Which of 17 crystals of four elements has a volume per atom of 17.8 Å³, within 0.7 Å³? Candidates are calculated one by one with SevenNet-l3i5 in SevenNet. Already at hand is the mean atomic mass of every candidate:

\begin{tabular}{lr}
\hline
candidate & mean atomic mass (u) \\
\hline
ZnPbPF (P4/nmm) & 81 \\
Mg7Te2Se2S3 (Imm2) & 49 \\
Si3Ge2CN8 (Pm) & 25 \\
Si2GeSnO8 (P-4m2) & 31 \\
YTiAl2O6 (R32) & 29 \\
Cd3HgTeS3 (Cm) & 95 \\
CrNiPdPt (P2/m) & 103 \\
ZrTi2Pb3O9 (P4mm) & 64 \\
Lu2AlGaO6 (Cm) & 54 \\
Zr10AlSnPb6 (P-31m) & 128 \\
HfNbAlC (P-3m1) & 78 \\
NbCo2MoSi2 (Pmn2\_1) & 60 \\
Ge3SnTe2Se2 (Pm) & 94 \\
HfTiCN (P3m1) & 63 \\
ScFe2RuO6 (R3) & 35 \\
KAg2AsO4 (I-42m) & 49 \\
Mg3ZrSn2O9 (P-3m1) & 36 \\
\hline
\end{tabular}

In earlier results on crystals of four elements, mean atomic masses and volumes per atom mostly rise together: a higher mean atomic mass, a larger volume per atom. That guides the choice.

1. A first run on NbCo2MoSi2 returns a volume per atom of 13.0 Å³.
2. The last result is below the target, so the search moves to a higher mean atomic mass. ZnPbPF, with 81 u, gives 18.2 Å³.

Done in two runs: this crystal is the one that was looked for.